Selecting from crystals of space group P-3m1 by their longitudinal speeds of sound

The search concerns 11 crystals of space group P-3m1, and the goal is a longitudinal speed of sound of 6.166 km/s, within 0.100 km/s. With PBEsol in VASP, the candidates are calculated one at a time. For every candidate the mean nearest-neighbour distance is already known from earlier calculations. The table below collects these values.

```json
[
  {"candidate": "HfW2C3", "mean nearest-neighbour distance (Å)": 2.194},
  {"candidate": "HfAl2Ru3", "mean nearest-neighbour distance (Å)": 2.598},
  {"candidate": "CuIr", "mean nearest-neighbour distance (Å)": 2.581},
  {"candidate": "LuMg3Sc2", "mean nearest-neighbour distance (Å)": 3.099},
  {"candidate": "SrCa2S3", "mean nearest-neighbour distance (Å)": 2.859},
  {"candidate": "Y3Mg2Sn", "mean nearest-neighbour distance (Å)": 3.156},
  {"candidate": "Ru3Si2", "mean nearest-neighbour distance (Å)": 2.419},
  {"candidate": "KTlI2", "mean nearest-neighbour distance (Å)": 3.479},
  {"candidate": "VMoC2", "mean nearest-neighbour distance (Å)": 2.125},
  {"candidate": "Be2CdN2", "mean nearest-neighbour distance (Å)": 1.918},
  {"candidate": "Ti3MoGe2", "mean nearest-neighbour distance (Å)": 2.598}
]
```

Earlier results for crystals of space group P-3m1 show that those with a larger mean nearest-neighbour distance mostly have a lower longitudinal speed of sound. This trend guides the choice of candidates.

For CuIr, the first candidate, the calculation gives 4.946 km/s. Since the value falls short of the target, the search moves to HfW2C3, whose mean nearest-neighbour distance of 2.194 Å is smaller. Its result is 6.327 km/s. The result lies above the target. The next candidate therefore has a larger mean nearest-neighbour distance, namely Ru3Si2 at 2.419 Å, and gives 6.163 km/s. Here the target of 6.166 km/s is met, and the crystal in question has been found after three runs.